We search for the strain along [001] under uniaxial stress that brings the volume per atom of SiGeN2O (Cm) to 12.904 Å³ within 0.020 Å³, using PET-OMAD-S in UPET. We can run calculations only at -2.4, -1.2, 0, +1.2 and +2.4 %.

Starting at 0 %, the result is 12.809 Å³. The current result is too low, and stretching a crystal usually gives it more volume. The search therefore tries +2.4 % next and obtains 13.031 Å³. A linear estimate from the last two results points to roughly +1.0 %, so the next run goes to +1.2 %, the closest available setting, and returns 12.918 Å³. That result meets the tolerance, and the search ends after three runs.